## Which biaxial strain in the (001) plane gives InSb (zinc blende) the volume per atom we want?

For InSb (zinc blende), which biaxial strain in the (001) plane gives a volume per atom of 34.89 Å³, within 0.08 Å³? I find out by running PBEsol calculations in GPAW. I can only run the calculations at -1.5, 0, +1.5 and +3 %, so the answer must be picked from these settings.

The first calculation is at 0 %. It gives 34.27 Å³. With the value too low, I look at what we know: stretching a crystal usually gives it more volume. This points me to +1.5 %, and that run gives 34.70 Å³. The direction is right but the step was not large enough. I continue to +3 % and obtain 35.12 Å³. I have to stop without a setting that fits. +1.5 % and +3 % sit next to each other and bracket 34.89 Å³, but each result is outside the tolerance. Of the two, +1.5 % comes closest at 34.70 Å³. On a straight line between them, the target would be met at about +2.2 %.